Which of 11 crystals that contain titanium has a Debye temperature of 435.4 K, to within 10.0 K? The Debye temperature is calculated with r2SCAN in the unnamed plane-wave code, one candidate at a time. The table below gives the volume per atom of each candidate, taken from earlier calculations.

| candidate | structure | volume per atom (Å³) |
|---|---|---|
| Ti3Co4Rh | R-3m | 12.46 |
| Ti3W5 | R32 | 16.16 |
| ZrTiGe | Cmcm | 18.40 |
| TiTaCN | P4/mmm | 10.35 |
| TiAlRhRu | P4mm | 13.91 |
| Ti2N2O | Cmc2_1 | 16.36 |
| Ti3Au | Cu3Au type | 16.65 |
| TiPdSi | half-Heusler | 16.62 |
| Ti2Pt2SiGe | P-4m2 | 17.18 |
| Ti2NiS4 | C2/m | 16.02 |
| Ti5Se4 | I4/m | 18.20 |

Previous results for crystals that contain titanium suggest that a larger volume per atom generally accompanies a lower Debye temperature. The choice of candidate is guided by this.

1. For the first candidate, Ti5Se4, we obtain a Debye temperature of 356.4 K.
2. That is too low, so we turn to a crystal with a smaller volume per atom: TiPdSi, whose volume per atom is 16.62 Å³. It gives 423.1 K.
3. The straight line through the last pair of results reaches the target at a volume per atom of about 16.33 Å³. We therefore take Ti2N2O, whose volume per atom is 16.36 Å³, and find 436.2 K.

That matches the target of 435.4 K, so this crystal is the one sought.